Crystals that contain tungsten screened by density of states near the Fermi level

Our candidates are 8 crystals that contain tungsten. The goal is a density of states near the Fermi level of 0.096 states/eV per atom, within 0.020 states/eV per atom. Each calculation uses PBE in PySCF 2.15.1 and covers one crystal. The structures used here come from an earlier relaxation with PBEsol.

Each candidate comes with a known mean atomic mass, listed here:

```
candidate	mean atomic mass (u)
WMoSi4 (C2/m)	65.36
TaFe2W (Heusler)	119.12
Nb2WMo2 (R-3m)	112.31
WMo (Cmmm)	139.90
HfW (CsCl type)	181.17
TaW (Cmmm)	182.39
RuWCN (P-6m2)	77.73
WP (Pnma)	107.41
```

Earlier results for crystals that contain tungsten link the two properties: a higher mean atomic mass mostly comes with a higher density of states near the Fermi level. This holds for crystals that contain tungsten, and we use it to guide the choice.

First candidate: WMo. Its density of states near the Fermi level is 0.525 states/eV per atom. The result is too high. We move to a lower mean atomic mass and take Nb2WMo2 (112.31 u). It gives 0.522 states/eV per atom. This is too high, so we go to a crystal with a lower mean atomic mass. That is WMoSi4, with 65.36 u. Its result is 0.085 states/eV per atom. So the search ends here, after three runs. This is the crystal we wanted.